Using HSE06@PBE in GPAW, the minimum direct gap of Ge3N4 (I-43d) is calculated at several values of the biaxial strain in the (110) plane until it comes to 3.07 eV, within 0.02 eV. The crystal structures were relaxed beforehand with PBE, a different method from the one used for these values. The available settings are -2.25, -1.5, -0.75 and 0 %. Runs at other values are not possible.

The first run, at 0 %, gives 3.03 eV.
First run: extreme setting, value too low. Only the settings on one side remain, so −1.5 % comes next. Result: 3.19 eV.
The runs at −1.5 % and 0 % lie on either side of the target. We choose −0.75 % between them and obtain 3.12 eV.
Since −0.75 % and 0 % are adjacent settings and the target 3.07 eV lies between their results, the search cannot go further. Neither result is within the tolerance. The closer is 0 %, giving 3.03 eV. A linear estimate between the two places the target at roughly −0.33 %.